The question here is at which shear strain between [1-100] and [0001] the band gap of SiO2 (P3_221) reaches 6.640 eV, within 0.007 eV. We'll answer it with r2SCAN+D3(BJ) calculations in VASP. Keep in mind that the choices are 0, +2.25, +4.5 and +6.75 %. We can't do a run at any other setting.

The first run, at +2.25 %, gives 6.659 eV. We're over the target. To see which way things go, we try +6.75 %, and that gives 6.553 eV.

Somewhere between +2.25 % and +6.75 % is where we want to be. At +4.5 %, which lies in that range, we get 6.622 eV. The target of 6.640 eV lies between the results for +2.25 % and +4.5 %, which are neighbouring settings, but neither one is within the tolerance. The closer of the two is +4.5 %, at 6.622 eV. A straight line between the two results would hit the target at about +3.4 %.

The table below lists every run described so far, in the order it was made.

| strain (%) | band gap (eV) |
|---|---|
| 2.25 | 6.659 |
| 6.75 | 6.553 |
| 4.5 | 6.622 |